### A crystal with the chosen electron affinity among films that contain selenium

This entry searches 14 films that contain selenium for one with an electron affinity of 3.423 eV, allowing 0.050 eV. I calculate candidates in turn with HSE06, using VASP 6.6.1. The crystal structures had been relaxed with r2SCAN before these calculations.

The band gap of each candidate is known from earlier calculations and is listed below.

```
candidate          crystal structure    film  band gap (eV)
Zn4SeS3(11-20)                  P3m1   9.6 Å           3.47
SnPbTeSe(100)                 P4/nmm   8.8 Å           1.04
Sn2Pb3Se4S(11-20)                R3m   6.4 Å           0.91
Cu2SiSe3(010)                     Cc  17.4 Å           1.18
Zn2TeSe(11-20)                   R3m   6.2 Å           2.59
FeAsSe(010)                   P2_1/c   8.7 Å           0.26
Ag2HgGeSe4(100)                I-42m  11.8 Å           1.48
LaSeF(11-20)                P6_3/mmc   4.2 Å           2.75
PbSe(110)                  rock salt  13.2 Å           1.51
Sc2Ge2Te4Se(010)                  Cm  11.5 Å           1.78
Cd4Te2SeS(11-20)                 R3m   8.8 Å           2.18
CuBiSeO(100)                  P4/nmm   9.7 Å           0.71
Pb4Te2SeS(010)                  C2/m   8.8 Å           1.65
Pb3Se2S(001)                    Immm  12.8 Å           1.49
```

Earlier results for films that contain selenium show that those with a larger band gap mostly have a smaller electron affinity. This guides the choice of the next candidate.

The calculation for CuBiSeO(100), the first candidate, gives 4.016 eV. Above target. The next choice is Pb4Te2SeS(010), with a larger band gap of 1.65 eV, giving 3.432 eV. With this, the crystal that meets the target of 3.423 eV is found, and the search ends.